The biaxial strain in the (111) plane at which SiPbO3 (cubic perovskite) reaches a target mean nearest-neighbour distance

The question here is which biaxial strain in the (111) plane sets the mean nearest-neighbour distance of SiPbO3 (cubic perovskite) to 2.006 Å, within 0.002 Å, and we answer it with PBE calculations in VASP 6.6.1. Calculations are possible at -1.6, -0.8, 0, +0.8 and +1.6 % and at no intermediate or further settings.

Our first run uses 0 % and returns 2.029 Å.

The value so far is too high. Since stretching a crystal usually moves its atoms apart, the next run moves to −1.6 %, which gives 2.007 Å.

This lies within the tolerance of the target, so the search ends.